The aim is to find the biaxial strain in the (001) plane at which the volume per atom of AlInPt (half-Heusler) equals 19.38 Å³ to within 0.03 Å³. I use LDA calculations carried out with SIESTA. Calculations were feasible at 0, +1.2, +2.4 and +3.6 % and at no other setting.

I start at 0 % and obtain 19.22 Å³. At this point my result was too low. It is known that stretching a crystal usually gives it more volume, so the next setting I chose was +1.2 %, and it yielded 19.39 Å³.

This is close enough to 19.38 Å³ to meet the tolerance, and I stopped there. By interpolation between the runs, a value of exactly 19.38 Å³ corresponds to roughly +1.13 %.